### Search among crystals that contain zinc for a specified value of the shear modulus

The task is to identify which of 8 crystals that contain zinc has a shear modulus of 16 GPa within 2 GPa. Candidates are calculated one after another with MACE-MPA-0+D3(BJ), using MACE. The volume per atom of each candidate, known from earlier calculations, is listed in the following table.

```
candidate             volume per atom (Å³)
Zn3Be2Se2S3 (R3m)                    18.57
Zn2Al2GaInO8 (C2/m)                  10.70
ZnSnAsP (I2_12_12_1)                 23.85
RbZnCl3 (P6_3/mmc)                   25.57
Na2ZnSnO4 (P1)                       11.62
Zn2CdTe3 (Cmc2_1)                    30.68
Zn3BeCd4Se8 (Pm)                     24.82
Zn3Cd5Se8 (Cm)                       26.42
```

The choice of the next candidate was guided by earlier results for crystals that contain zinc, according to which the shear modulus mostly falls as the volume per atom rises. The first candidate is Na2ZnSnO4, for which a shear modulus of 57 GPa is obtained. With the result above the target, ZnSnAsP is selected next for its larger volume per atom of 23.85 Å³. This yields 29 GPa. The straight line through the latest two results reaches the target near a volume per atom of 29.53 Å³. Zn2CdTe3, whose volume per atom of 30.68 Å³ is the closest of the remaining candidates, is calculated next and gives 17 GPa. This crystal is thus the one sought, and no further candidates were calculated. In total, three runs were made.